**Solving for share of Mo replaced by W at a prescribed density of Mo (bcc)**

The share of Mo replaced by W is sought at which the density of Mo (bcc) comes to 14.7 g/cm³, within 0.4 g/cm³. The density is calculated with PW91 in GPAW. Only the settings 0, 25, 50, 75 and 100 % are available for calculation.

First run, at 75 %: 16.8 g/cm³. Since the value is too high and one run cannot show the direction, the next run is at 25 %. It gives 12.3 g/cm³.

The last two runs, joined by a straight line, put the target near 52 %. Run at 50 %, the closest available: 14.6 g/cm³. That meets the target of 14.7 g/cm³ within the tolerance, so no further run is needed.